### Dependence of the lattice parameter c of HgI (I4/mmm) on pressure

At which pressure does HgI (I4/mmm) attain a lattice parameter c of 11.658 Å, to within 0.002 Å? This was determined from HSE06+D3 calculations performed with VASP. Calculations are available only at the following settings: 0, 0.5, 1 and 2 GPa.

At 0.5 GPa, the calculation gives 11.688 Å. It is known that pressure usually shortens the lattice parameters. As the value so far was too high, the search moved to 2 GPa, where the result was 11.657 Å. With the target of 11.658 Å reproduced within the tolerance, the search is complete.